Here is the question. Which of these 10 crystals of two elements has a shear modulus of 35.6 GPa, within 4.0 GPa? We calculate the shear modulus one candidate at a time, with PET-OMAD-S in UPET 0.3.1. The table below lists the volume per atom for each candidate. These values come from earlier calculations.

```
candidate  structure  volume per atom (Å³)
CsRb3          Fm-3m                90.349
RuP2            Pnnm                14.284
RbCl       CsCl type                29.356
MgBe3          P-6m2                11.496
GaP         P4_2/mnm                21.179
Nb3W            Pmma                17.034
W6Mo            C2/m                15.657
Si7C            Amm2                17.240
PbO        rock salt                17.411
Na3Sb       P6_3/mmc                28.906
```

For crystals of two elements, a larger volume per atom mostly goes with a lower shear modulus. That is what earlier results show. So it guides which candidate we pick.

We start with MgBe3. The result is 62.3 GPa.

The value is above the target. Next comes a crystal with a larger volume per atom: Na3Sb, at 28.906 Å³. Its result is 12.8 GPa.

Fit a line through the two latest results. It suggests a volume per atom of roughly 20.887 Å³. Among the rest, GaP is closest with 21.179 Å³. That gives 34.8 GPa.

That is close enough to the target. This crystal is the one, and it took three runs to find.